# Searching crystals that contain phosphorus for a chosen elastic constant C12

Which of 12 crystals that contain phosphorus has an elastic constant C12 of 42 GPa, within 3 GPa? To answer this, we calculate the elastic constant C12 with WC in GPAW 26.7.0, one candidate at a time. Each candidate's formation energy has been calculated before, and the values are summarised below.

```
candidate             formation energy (eV/atom)
GaBP2 (P-4m2)                             -0.184
ScPdP (half-Heusler)                      -1.084
Al3As2P (P3m1)                            -0.498
BP (wurtzite)                             -0.436
ZrCoP (half-Heusler)                      -1.070
GaB3P4 (P-43m)                            -0.202
Na3P (ReO3 type)                          -0.211
Al3P2N (P3m1)                             -0.597
Al3AsP2 (P3m1)                            -0.549
Al3AsP2 (I-4m2)                           -0.551
AlB2AsP2 (I-4m2)                          -0.182
GaP (wurtzite)                            -0.379
```

In earlier results for crystals that contain phosphorus, the formation energy and the elastic constant C12 have mostly moved in opposite directions, so that a higher formation energy usually means a lower elastic constant C12. We follow this pattern when choosing the next candidate.

The first candidate is ScPdP, with an elastic constant C12 of 114 GPa. Too high. GaP, with a higher formation energy of -0.379 eV/atom, comes next. It yields 58 GPa. This is above the target. A higher formation energy should help. Na3P has a formation energy of -0.211 eV/atom, and its result is 1 GPa. After three runs, it is worth taking stock. The rule behind the search, together with the values computed so far, places the wanted formation energy between -0.379 eV/atom and -0.211 eV/atom. None of the candidates left to try has a value in that interval, so the search stops at this point. Of the crystals computed, GaP came closest, at 58 GPa.